We want to find the biaxial strain in the (10-10) plane at which SiO2 (P6_222) has a minimum direct gap of 5.76 eV, to within 0.01 eV, using PBE+D3 calculations in CP2K. The crystal structures had been relaxed beforehand with PBE. Calculations are available only at the following settings: -0.8, 0, +0.8 and +1.6 %.

We begin at 0 % and obtain 5.71 eV. The value is below the target, but a single run does not show the direction, so we try +0.8 % next and obtain 5.64 eV.

A linear estimate from the last two points puts the target near -0.57 %, so we run at -0.8 %, the closest setting, and obtain 5.76 eV. This is close enough to 5.76 eV to end the search, which took three runs in total.